The question addressed here is what share of Hf replaced by Nb gives Hf2TeSe2S (sheet) a distance to the site's neighbours of 2.6760 Å, to within 0.0007 Å. Each step is a calculation with PET-OMat-S, carried out in UPET. The available settings are limited to 0, 8.33, 12.5 and 25 %.

A first calculation at 0 % returns 2.7119 Å. The first run used a setting at one end of the available range, and its value was too high. Only settings on one side therefore remain, and the next is 8.33 %, which gives 2.6761 Å. With 2.6761 Å at 8.33 %, the condition is satisfied and the search ends after two runs.